Screening point defects in crystals that contain nitrogen for a wanted defect formation energy

Among 8 point defects in crystals that contain nitrogen, the goal is a defect formation energy of 9.333 eV, within 0.300 eV. Candidates are calculated individually with SevenNet-l3i5+D3(BJ) using SevenNet 0.13.0.

The table below lists the outward shift of the neighbours of each candidate, as known from earlier calculations.

```
candidate   crystal structure                                      defect  mean outward shift of neighbours (Å)
NaNO2                    Imm2                 N vacancy, cell of 31 atoms                                  -0.6
Ga3AlN4                  P3m1                Al vacancy, cell of 31 atoms                                   0.2
In4PN3                  P-43m                 P vacancy, cell of 31 atoms                                  -0.3
Sc2Al2InN5                R3m                In vacancy, cell of 39 atoms                                   0.1
AlGaIn2N4                P3m1                Ga vacancy, cell of 31 atoms                                   0.2
SiGeSnN4                   Cc   N vacancy (site 1 of 4), cell of 27 atoms                                  -0.1
YSc2In2N5                R-3m  N vacancy (next to 6 Sc), cell of 29 atoms                                   0.1
Sc3GaN4                 P-43m                Sc vacancy, cell of 31 atoms                                   0.2
```

For point defects in crystals that contain nitrogen, earlier results show that those with a larger outward shift of the neighbours mostly have a higher defect formation energy. That helps decide which candidate to try next. First up is the N vacancy in NaNO2, and its defect formation energy is 1.773 eV. This is too low. Going to a larger outward shift of the neighbours leads to the In vacancy in Sc2Al2InN5, at 0.1 Å, which gives 2.956 eV. That falls short, so the next candidate is the Al vacancy in Ga3AlN4, with a larger outward shift of the neighbours of 0.2 Å. Its result is 9.219 eV. This crystal matches the target within tolerance, which ends the search.